Selecting one of the crystals of the CsCl type by its elastic constant C11

We search 11 crystals of the CsCl type for an elastic constant C11 of 169.69 GPa within 10.00 GPa. The elastic constant C11 of each candidate is calculated separately with LDA in GPAW 26.7.0. The mean nearest-neighbour distance of each candidate is known from earlier calculations. The values are listed below.

| candidate | mean nearest-neighbour distance (Å) |
|---|---|
| LuZn | 2.9256 |
| NiGe | 2.5113 |
| GaAg | 2.7613 |
| HfCo | 2.6670 |
| AlCo | 2.4249 |
| VMn | 2.4366 |
| RuGe | 2.5786 |
| AlIr | 2.5726 |
| TaMo | 2.7459 |
| AlRh | 2.5611 |
| ScPt | 2.7973 |

The choice of candidates is guided by earlier results for crystals of the CsCl type. In these, the elastic constant C11 is mostly lower when the mean nearest-neighbour distance is larger.

For TaMo, the first candidate, the elastic constant C11 is 429.86 GPa. The result is above the target. A larger mean nearest-neighbour distance is chosen next: ScPt, with 2.7973 Å, which gives 200.07 GPa. The value lies above the target. The next choice is LuZn, with a larger mean nearest-neighbour distance of 2.9256 Å. It gives 115.51 GPa. By the search rule and the results so far, the wanted crystal should have a mean nearest-neighbour distance from 2.7973 Å to 2.9256 Å. Among the untried candidates, none has a mean nearest-neighbour distance in this range. The search therefore ends here. The closest result is 200.07 GPa, obtained for ScPt.